**Selection of a crystal by bulk modulus from crystals of space group R-3m**

The target was a bulk modulus of 63.2 GPa, within 0.4 GPa, among 8 crystals of space group R-3m. Calculations used rev-vdW-DF2 in VASP 6.6.1, one candidate at a time.

The formation energy of each candidate was known from earlier calculations and is listed below.

| candidate | formation energy (eV/atom) |
|---|---|
| La2GeBr2 | -1.68 |
| La2GeCl2 | -1.81 |
| MnCl2 | -1.17 |
| CoCl2 | -0.68 |
| Ge2SeS | -0.29 |
| CaCl2 | -2.59 |
| MgCl2 | -2.07 |
| MgGa2Se4 | -0.77 |

The search drew on earlier results for crystals of space group R-3m, in which a higher formation energy mostly coincided with a higher bulk modulus. Candidate 1, MnCl2, gave a bulk modulus of 24.4 GPa. Too low. A higher formation energy was sought, and CoCl2, at -0.68 eV/atom, gave 27.3 GPa. Below target, so the search moved to a higher formation energy: Ge2SeS (-0.29 eV/atom) gave 63.0 GPa. It matched 63.2 GPa within the tolerance, which identified it as the crystal looked for. The search took three runs.